Exercise: find the strain along [100] under uniaxial stress for which the mean nearest-neighbour distance of Zn3Pb2P2O2 (I4/mmm) equals 2.3476 Å to within 0.0020 Å. We use PET-OMat-S+D3(BJ), as implemented in UPET. Runs are possible only at the settings -3.6, -2.4, -1.2 and 0 %.

Step 1: run at 0 %. The value is 2.3609 Å. We have a value that is too high. It is known that stretching a crystal usually moves its atoms apart. That points the search toward -2.4 %. With -2.4 % we obtain 2.3335 Å.

A linear estimate from the last two runs gives about -1.2 %. The nearest setting we can use is -1.2 %. There the value is 2.3470 Å. We are done. The setting -1.2 % gives 2.3470 Å, which meets the target of 2.3476 Å. In total we needed three runs.